I search for the strain along [0001] under uniaxial stress that gives Zn5Se2S3 (R3m) a minimum direct gap of 1.521 eV, within 0.006 eV. The runs use PBEsol in VASP 6.6.1. Keep in mind that the setup allows -2.25, -1.5, -0.75 and 0 % and nothing else.

My first run is at -1.5 %. It gives 1.479 eV. That is too low, and one run does not tell me which way to go, so I make a second run at -0.75 %. It gives 1.439 eV. A straight line through the last two results points to about -2.29 %. I run -2.25 %, the closest setting available, and it gives 1.518 eV. This meets the target 1.521 eV within the tolerance, so no further runs are needed.